Among 12 crystals that contain calcium, a crystal with an effective hole mass of 0.404 mₑ (tolerance 0.009 mₑ) is sought. Candidates are calculated one after the other with revPBE using FLEUR. The geometries used here had been relaxed with PBEsol. For each candidate, the band gap from earlier calculations is given in the table below.

| candidate | structure | band gap (eV) |
|---|---|---|
| Ca4TeS3 | Pm-3m | 2.1 |
| CaScBiTe2Se2 | P2/m | 0.6 |
| CaZn2N2 | P-3m1 | 0.9 |
| Ca4Te3S | Pm-3m | 1.7 |
| CaTe | rock salt | 1.5 |
| Ca2TeS | P4/mmm | 1.8 |
| CaLuScTe2Se2 | P2/m | 0.6 |
| CaCd2P2 | P-3m1 | 1.1 |
| CaBe2P2 | P-3m1 | 0.8 |
| CaZn2As2 | P-3m1 | 0.6 |
| Ca4As2O | I4/mmm | 1.2 |
| Ca4P2O | I4/mmm | 1.3 |

The choice is guided by earlier results for crystals that contain calcium, in which the effective hole mass is mostly larger where the band gap is larger.

1. The first candidate is CaTe, and its effective hole mass comes out as 0.319 mₑ.
2. Since the result is too low, a larger band gap is required. The candidate Ca2TeS (1.8 eV) gives 0.352 mₑ.
3. Too low a value calls for a larger band gap, and Ca4TeS3, with 2.1 eV, is calculated next, yielding 0.412 mₑ.

This crystal is accordingly taken as the one that was looked for, and no further crystals are examined.